### Selecting from films with (10-10) faces by surface energy

We search 12 films with (10-10) faces for a surface energy of 2.06 J/m², within 0.10 J/m², with one PBE calculation in VASP per candidate. The table lists the mean nearest-neighbour distance of each candidate from previous calculations.

| candidate | crystal structure | film | mean nearest-neighbour distance (Å) |
|---|---|---|---|
| Al2Co(10-10) | P-3m1 | 7.1 Å | 2.53 |
| Ta2VC3(10-10) | P-3m1 | 10.8 Å | 2.07 |
| AgAu(10-10) | R-3m | 5.9 Å | 2.84 |
| CdTe(10-10) | wurtzite | 16.2 Å | 2.83 |
| CoAuAs2(10-10) | P-3m1 | 10.0 Å | 2.42 |
| TaCu(10-10) | R-3m | 4.8 Å | 2.61 |
| Ti3CN2(10-10) | P-3m1 | 7.9 Å | 1.99 |
| ZrN(10-10) | NiAs type | 11.1 Å | 2.25 |
| CoAg(10-10) | R-3m | 3.9 Å | 2.50 |
| CrGeTe2(10-10) | P-3m1 | 7.2 Å | 2.80 |
| Ti(10-10) | hcp | 5.1 Å | 2.74 |
| TaN(10-10) | P-62m | 7.6 Å | 2.09 |

Earlier results for films with (10-10) faces show that those with a larger mean nearest-neighbour distance mostly have a lower surface energy, which guides the choice. The search begins with CoAg(10-10), with a surface energy of 1.17 J/m². This is too low, so a crystal with a smaller mean nearest-neighbour distance follows: TaN(10-10) (2.09 Å), which gives 2.66 J/m². A straight line through the last two points gives a mean nearest-neighbour distance of about 2.26 Å. We take ZrN(10-10), whose mean nearest-neighbour distance of 2.25 Å is nearest among those left, and obtain 2.04 J/m². The search therefore ends here, with this crystal as the one sought.